Finding a crystal with a wanted maximum zone-centre phonon frequency without LO shift among crystals of space group R-3m

In this example, the question is which of 12 crystals of space group R-3m has a maximum zone-centre phonon frequency without LO shift of 255.25 cm⁻¹, within 20.00 cm⁻¹. We calculate the maximum zone-centre phonon frequency without LO shift for one candidate at a time, using PET-OMAD-S in UPET 0.3.1.

From earlier calculations we already know the bulk modulus of each candidate. The table lists them.

```
candidate   bulk modulus (GPa)
Sr2NCl                   50.82
YTlS2                    50.07
Al3Cu                    84.75
ZrSn3Te8                 28.33
ZrTi6N7                 268.40
Zr2AlRh4Pb              155.73
Sc6GaN7                 191.53
RbScSe2                  42.12
Ca2AsBr                  31.31
Sc4AlN5                 208.61
Sr2Zn4InTl               40.91
Cu                      151.94
```

For crystals of space group R-3m, earlier results show a common pattern: when the bulk modulus is higher, the maximum zone-centre phonon frequency without LO shift is mostly higher as well. Let's use that to pick candidates. To start, we calculate Sc6GaN7 and obtain 657.47 cm⁻¹. That is too high, so next is a crystal with a lower bulk modulus: ZrSn3Te8, at 28.33 GPa. It gives 181.76 cm⁻¹. A straight line through the last two results puts the target at a bulk modulus of about 53.54 GPa. Among the crystals left, Sr2NCl comes nearest (50.82 GPa), and it gives 372.34 cm⁻¹. Using a straight line through the two latest results, the estimate is a bulk modulus of about 37.00 GPa. Of the candidates left, Sr2Zn4InTl (40.91 GPa) is closest, and its result is 162.13 cm⁻¹. That falls short, so the next candidate is YTlS2, with a higher bulk modulus of 50.07 GPa. Its result is 264.77 cm⁻¹. Here we have found the crystal we wanted, after five runs.